### Tuning the minimum direct gap of ZnHgSeS (P3m1) by thickness of a film with (11-20) faces

I want to find the thickness of a film with (11-20) faces at which ZnHgSeS (P3m1) has a minimum direct gap of 1.675 eV, within 0.050 eV. For this, I run RPBE calculations in SIESTA 5.4.2. The geometries had been relaxed with PBEsol before I ran these calculations. My calculations are restricted to the settings 4, 6.1, 8.1 and 10.1 Å, so I cannot evaluate any value in between.

I begin with a run at 6.1 Å and obtain 1.970 eV.
The value is too high, but I do not yet know the direction. At 4 Å, I obtain 2.350 eV.
That was the wrong direction. Next I take 10.1 Å, on the other side, with a result of 1.412 eV.
The target lies between the results at 6.1 Å and 10.1 Å, so I run at 8.1 Å, which lies between them. It gives 1.701 eV.
The result lies within the tolerance. I end the search after four runs.